### Crystals that contain cadmium screened for elastic constant C12

Among 9 crystals that contain cadmium, the target is an elastic constant C12 of 21 GPa to within 5 GPa. Calculations use PBEsol in the unnamed code and treat one candidate at a time. Earlier calculations already provide the volume per atom for each candidate. These values are:

```
candidate   structure  volume per atom (Å³)
LiCdBi         P4/nmm                  22.8
K2ZnCdP2        P-6m2                  25.6
Zn3CdSeS3        P3m1                  21.3
CdRe3Ge2       P6/mmm                  17.7
Zn2CdO3        P6_3mc                  13.1
VCdO3            P4mm                  11.9
Mg2Zn2CdS5      I-4m2                  21.6
CdTiO3            R3c                  11.2
Mg2Cd3Te5       I-4m2                  33.8
```

Within crystals that contain cadmium, earlier results link a larger volume per atom to a lower elastic constant C12 in most cases. Candidates are chosen with this in mind. We start with Zn2CdO3: 100 GPa. Since the value is above the target, the next candidate has a larger volume per atom: K2ZnCdP2 at 25.6 Å³, giving 40 GPa. That is too high, so a crystal with a larger volume per atom comes next: Mg2Cd3Te5, with a volume per atom of 33.8 Å³. It gives 24 GPa. This crystal fits the requirement within the tolerance, which completes the search after three runs.